The task was to determine the biaxial strain in the (110) plane that brings the volume per atom of ZnHgSiSe2S2 (P-4) to 23.21 Å³ within 0.10 Å³. I used PBEsol in VASP for this. Runs are possible only at the following settings: -3, -1.5, 0, +1.5 and +3 %.

At 0 %, the first calculation gave 22.75 Å³. It is known that stretching a crystal usually gives it more volume. As the value was too low, the next run used +3 %, and the result was 23.82 Å³. The last two runs, joined by a straight line, suggest about +1.3 %. At +1.5 %, the nearest setting available, the result was 23.28 Å³. As this is within the tolerance, no further runs were needed. The search took three runs in total.